Using UPET with PET-OMat-S+D3(BJ), we looked for the biaxial strain in the (10-10) plane at which SiC (wurtzite) attains an isotopically pure lattice thermal conductivity at 300 K of 645 W/(m K), accepting results within 10 W/(m K). Runs are available at -2.25, -1.5, -0.75 and 0 % and at no other settings.

At −2.25 %, the starting point, the result is 783 W/(m K).

Because the first run was already at a limit of the range and came out too high, the remaining choices all fall on one side. −1.5 % was next in line and produced 720 W/(m K).

From a straight line through the last pair of results, the target should be reached near −0.61 %. The nearest setting available to us is −0.75 %, and it yields 648 W/(m K).

This is close enough to 645 W/(m K) to satisfy the tolerance, and the search stops at this point.